## Finding the biaxial strain in the (100) plane that gives TaNbMo2P4 (Imm2) a chosen strain normal to the plane

Using PET-OMat-S in UPET, we look for the biaxial strain in the (100) plane that brings the strain normal to the plane of TaNbMo2P4 (Imm2) to -1.200 %, within 0.100 %. Calculations are available at -1.6, -0.8, +0.8 and +1.6 % and at no other settings.

The search begins with a run at -1.6 %, which gives 1.539 %.
We know that a crystal that is stretched in a plane usually gets thinner across it. With the current value too high, this points to +0.8 % as the next setting, which gives -0.626 %.
A straight line through the last two runs reaches the target at about +1.44 %. The nearest available setting is +1.6 %, which gives -1.232 %.
With this result close enough to -1.200 %, the search ends after three runs.